This search finds the biaxial strain in the (001) plane that brings the density of Y3NbO7 (Cmcm) to 5.443 g/cm³, with a tolerance of 0.009 g/cm³. All runs were done with PBEsol in the unnamed plane-wave code. Keep in mind that the calculations are available at 0, +0.8, +1.6 and +2.4 % and at no other settings.

A first calculation at 0 % returns 5.560 g/cm³. At this point the result is too high. It is known that stretching a crystal usually lowers its density. Following that, the next run uses +1.6 %, and the value there is 5.442 g/cm³. That meets the target within the tolerance, which ends the search after two runs.